At which pressure does the density of ZnSiN2 (P3m1) come to 4.82 g/cm³? The tolerance is 0.01 g/cm³. To answer this, I ran AM05 calculations in SIESTA. The set of possible settings is 0, 1.5, 3, 4.5 and 6 GPa, and no others can be run.

The search begins at 3 GPa. Here the result is 4.90 g/cm³. So far the result is too high. Since pressure raises the density, the next setting should be 1.5 GPa. The run with 1.5 GPa gives 4.86 g/cm³. I drew a straight line through the last two results. It meets the target at about 0.0 GPa. The nearest setting is 0 GPa, which gives 4.82 g/cm³. This is within the tolerance. The search is complete.